### Strain along [010] under uniaxial stress required for a target transverse strain in HfTi3O8 (Cmmm)

Calculations with PBEsol, carried out in GPAW, were used to determine the strain along [010] under uniaxial stress at which the transverse strain of HfTi3O8 (Cmmm) equals −0.08 % within 0.02 %. Results exist for the settings -1.5, -0.75, +0.75 and +1.5 % only. Intermediate settings were not computed.

At −1.5 %, the initial calculation yields 0.18 %. As a crystal that is stretched in one direction usually shrinks across it, and the value obtained so far was too high, the search continued with +0.75 %. The result was −0.08 %. This value lies within the tolerance of the target, and the search stops after two runs.